## Finding the pressure that gives SiBr4 (P2_1/c) the volume per atom we want

Which pressure gives SiBr4 (P2_1/c) a volume per atom of 30.6 Å³, to within 0.2 Å³? We find out by calculating with rev-vdW-DF2 in VASP 6.6.1. Here the calculations cover 0, 0.5, 1 and 1.5 GPa and no other settings.

We begin with 0 GPa, which gives 32.7 Å³. Right now we are too high. Here the physics helps: pressure lowers the volume per atom. That points us to 0.5 GPa, which gives 31.1 Å³. Good direction, too short a step. We go further, to 1 GPa, and get 29.9 Å³. The results for the neighbouring settings 0.5 GPa and 1 GPa straddle 30.6 Å³, but neither comes within the tolerance. 0.5 GPa is the closer of the two and gives 31.1 Å³. Joining the two results with a straight line, we reach 30.6 Å³ at about 0.71 GPa.